## Finding the strain along [110] under uniaxial stress that gives Al4SbAsP2 (P-42m) the wanted band gap

Let's find which strain along [110] under uniaxial stress brings the band gap of Al4SbAsP2 (P-42m) to 1.377 eV, within 0.020 eV. The calculations use B3PW91 in PySCF 2.15.1. Before these calculations, the crystal structures had already been relaxed with PBE. Runs exist for -3.6, -2.4, -1.2 and 0 %. Those are the only settings we can pick from.

The first run, at 0 %, gives 1.697 eV.

So the opening run was at the edge of the range, and it gave too high a value. There is no room to go further out, which means every remaining candidate is on one side. We take -2.4 % next and get 1.490 eV.

If we draw a straight line through the last two runs, it reaches the target at about -3.7 %. The nearest setting we can use is -3.6 %, and that gives 1.366 eV.

This result is within the tolerance, which ends the search.